I ask at which strain along [110] under uniaxial stress the band gap of SrTi2PbO6 (P4mm) reaches 3.574 eV, within 0.009 eV, and answer it with GLLB-SC calculations in GPAW. The structures used here had been relaxed beforehand with PBE, not with the method of the calculations themselves. Only the settings -3, -1.5, 0, +1.5 and +3 % are open to calculation.

Beginning with 0 %, I get 3.690 eV.
The value is above the target. A single run does not tell me the direction, so I try +3 % next and get 3.757 eV.
I reverse direction and try −1.5 %, as the last step went the wrong way. It yields 3.634 eV.
The linear estimate through the last two points is −3.7 %. Taking the nearest available setting, −3 %, I obtain 3.575 eV.
This run settles the question. The setting −3 % gives 3.575 eV.